**A survey of films with (11-20) faces for a chosen electron affinity**

Our goal is an electron affinity of 3.04 eV, within 0.06 eV, and the candidates are 11 films with (11-20) faces. Each is calculated separately with PBE+D3(BJ) using SIESTA 5.4.2. Before the search begins, it helps to recall the band gap of each candidate, which earlier calculations have already provided. These values are given in the following table.

```
candidate       crystal structure    film  band gap (eV)
ZnCdO2(11-20)                 R3m   5.0 Å          1.201
CdHgS2(11-20)                P3m1   6.3 Å          1.830
In2AsP(11-20)                 R3m   6.4 Å          0.608
HgCdTe2(11-20)                R3m   6.9 Å          1.337
ZnCdTe2(11-20)                R3m   4.5 Å          2.360
MgSnN2(11-20)                 R3m   3.4 Å          1.202
KCaCO3F(11-20)              P-6m2  12.7 Å          4.354
CdSe(11-20)              wurtzite   8.6 Å          1.710
Li3As(11-20)               P6/mmm   9.0 Å          1.152
Al2PN(11-20)                 P3m1   3.5 Å          2.638
ZnSe(11-20)              wurtzite  11.9 Å          2.093
```

The choice of candidates is guided by what earlier results show for films with (11-20) faces, namely that those with a larger band gap mostly have a smaller electron affinity.

Taking CdSe(11-20) first, we obtain 4.23 eV. That result is too high, so a crystal with a larger band gap comes next: Al2PN(11-20), whose band gap is 2.638 eV. It gives 3.07 eV. This crystal is therefore the one the search was looking for.